Using PET-OMAD-S in UPET, I went through 9 crystals of four elements one at a time to find one with a Young's modulus of 198 GPa, allowing 5 GPa.

The formation energy of each candidate was already known from earlier calculations:

```json
[
  {"candidate": "Li2TaNbSe6", "structure": "R-3", "formation energy (eV/atom)": -0.755},
  {"candidate": "HfTi2Ta2Si5", "structure": "R3m", "formation energy (eV/atom)": -0.377},
  {"candidate": "Sc2Al3Ga3N8", "structure": "Pm", "formation energy (eV/atom)": -1.179},
  {"candidate": "AlGaSeS2", "structure": "Cm", "formation energy (eV/atom)": -0.770},
  {"candidate": "Ge4SnTe2Se3", "structure": "R3m", "formation energy (eV/atom)": -0.214},
  {"candidate": "ZnHg3Te2S2", "structure": "Cm", "formation energy (eV/atom)": -0.230},
  {"candidate": "Mg8Te3Se4S", "structure": "R-3m", "formation energy (eV/atom)": -1.084},
  {"candidate": "AlGaIn3N5", "structure": "Cm", "formation energy (eV/atom)": -0.384},
  {"candidate": "Li4Hf2TaV", "structure": "Pmm2", "formation energy (eV/atom)": 0.418}
]
```

I relied on a trend seen in earlier results for crystals of four elements: a higher formation energy mostly came with a lower Young's modulus.

1. I started with AlGaSeS2, which gave 82 GPa.
2. That was too low, so I took a crystal with a lower formation energy next: Sc2Al3Ga3N8, with a formation energy of −1.179 eV/atom. It gave 199 GPa.

The answer was Sc2Al3Ga3N8, at 199 GPa against a target of 198 GPa, found after two runs.